### Setting the biaxial strain in the (0001) plane to reach a target strain normal to the plane in Se (P3_121)

We sought the biaxial strain in the (0001) plane at which the strain normal to the plane of Se (P3_121) reaches 0.55 %, within 0.10 %. The strain normal to the plane was calculated with PBE+D3(BJ) in VASP 6.6.1. Only -2, -1, +1 and +2 % are available as settings for the runs.

The run at +1 % gives -0.51 %. The current result is too low. Because a crystal that is stretched in a plane usually gets thinner across it, the search moved to -1 %, which gave 0.58 %. This lies within the tolerance, which ends the search after two runs.